### Finding a crystal with a set Debye temperature among crystals that contain lithium

We searched 11 crystals that contain lithium for a Debye temperature of 136 K within 20 K, running PET-OMat-S+D3(BJ) in UPET on one candidate at a time. Earlier calculations had given the volume per atom for every candidate, as listed below.

```
candidate                  volume per atom (Å³)
LiAgCl2 (R3m)                             22.63
Li2TaSbO6 (R3)                            10.47
LiTlC (half-Heusler)                      13.96
LiInS2 (I-42d)                            22.14
LiInTe2 (R3m)                             31.67
Li2S (antifluorite)                       14.32
Na3LiGe4 (Pnma)                           22.42
Li2MnF6 (P4_2/mnm)                        10.40
CaLiH3 (cubic perovskite)                  8.92
Li2WSnO6 (R3)                             10.60
LiAl5S8 (F-43m)                           17.50
```

For crystals that contain lithium, a larger volume per atom had mostly come with a lower Debye temperature in earlier results, so the search followed that trend.

The search began with Li2MnF6, at 474 K. Since the result was too high, we chose LiInS2, with a larger volume per atom of 22.14 Å³. It gave 261 K. Following a straight line through the last two points to a volume per atom of about 29.03 Å³, we chose LiInTe2 (31.67 Å³). The result was 146 K. This was the crystal being looked for, and the search ended there.